# Band gap across crystals of four elements: progress toward a match

Our aim was to identify, among 11 crystals of four elements, a crystal with a band gap of 1.76 eV to within 0.10 eV. Each candidate's band gap was calculated in turn with PBEsol in Quantum ESPRESSO. Before these calculations, the crystal structures had been relaxed with PBE. The following table lists the candidates together with their mean atomic mass, known in advance.

```
candidate           mean atomic mass (u)
CdAu2GeSe4 (I-42m)                   112
TaAlPb2O6 (P4/mmm)                    72
Ba2HfTiO6 (P4/mmm)                    60
Na2TaSbO6 (P2_1/c)                    44
Ca2ZrTiO6 (P4mm)                      32
Ta3Cr3W2N4 (P4mm)                     94
Li4PdPtF12 (R-3m)                     31
TaNbAs2O10 (P4mm)                     42
Ti2CoCu3W2 (I4mm)                     89
ZrSi2SnO8 (P1)                        33
Sr2HfRuO6 (I4/m)                      55
```

Within crystals of four elements, earlier results show the mean atomic mass and the band gap moving in opposite directions for the most part, with a higher mean atomic mass mostly meaning a smaller band gap, and this informed the order of the search. A first calculation, for CdAu2GeSe4, yielded a band gap of 0.00 eV. Since the value lay below the target, the next candidate was TaAlPb2O6, which has a lower mean atomic mass of 72 u, and its calculation returned 1.54 eV. From a linear estimate based on the last two results we expected the target near a mean atomic mass of 66 u, so we took Ba2HfTiO6, the closest remaining candidate at 60 u, and obtained 1.75 eV. This is the crystal that was sought, so the search ended here after three runs.